The strain along [1-100] under uniaxial stress needed for a target volume per atom in NaNbN2 (R-3m)

We want the strain along [1-100] under uniaxial stress at which NaNbN2 (R-3m) has a volume per atom of 12.36 Å³, to within 0.01 Å³. To find it we run MACE-MPA-0 in MACE 0.3.16 at several settings. The setup allows runs at -1, 0, +1 and +2 % and at nothing in between.

A first calculation at +1 % yields 12.44 Å³. Our last value was too high, and since stretching a crystal usually gives it more volume, we know where to look next. The run at -1 % gives 12.29 Å³.

From the last two runs, a straight line predicts the target at roughly -0.1 %. The nearest setting on offer is 0 %. It yields 12.36 Å³. That is within the tolerance, so the search ends here.